Among 12 crystals of space group I-4m2 that contain silicon, we want one with a maximum zone-centre phonon frequency without LO shift of 570.61 cm⁻¹, give or take 20.00 cm⁻¹. The calculations use PET-OMat-S in UPET 0.3.1 and treat one candidate per run.

We start from the volume per atom of the candidates, taken from earlier calculations and collected in the table below.

\begin{tabular}{lr}
\hline
candidate & volume per atom (Å³) \\
\hline
Hf2SiSnO8 & 12.16 \\
TaSi2BiO8 & 11.82 \\
HfCoNiSi2 & 13.44 \\
TiVCoSi2 & 14.13 \\
SiGe4 & 23.10 \\
ZrFePdSi2 & 14.83 \\
Si4PbC5 & 11.84 \\
Si4GeC5 & 10.80 \\
PdSiGe & 17.70 \\
TaSi2C3 & 11.73 \\
Si4SnC5 & 11.52 \\
Si2Ge & 21.39 \\
\hline
\end{tabular}

In earlier results for crystals of space group I-4m2 that contain silicon, the maximum zone-centre phonon frequency without LO shift has mostly been lower where the volume per atom is larger, so the volume per atom serves as a guide for picking candidates. First up is PdSiGe, with a result of 200.22 cm⁻¹. The result is below the target. We move to a crystal with a smaller volume per atom, TaSi2BiO8 at 11.82 Å³, and obtain 1020.83 cm⁻¹. A linear estimate based on the last two results points to a volume per atom of about 15.05 Å³. The nearest candidate still available is ZrFePdSi2, with 14.83 Å³. It gives 497.58 cm⁻¹. The linear estimate from the last two results is a volume per atom of about 14.41 Å³. We take TiVCoSi2, the nearest candidate left with 14.13 Å³, and obtain 571.76 cm⁻¹. TiVCoSi2 meets the target with 571.76 cm⁻¹, after four runs.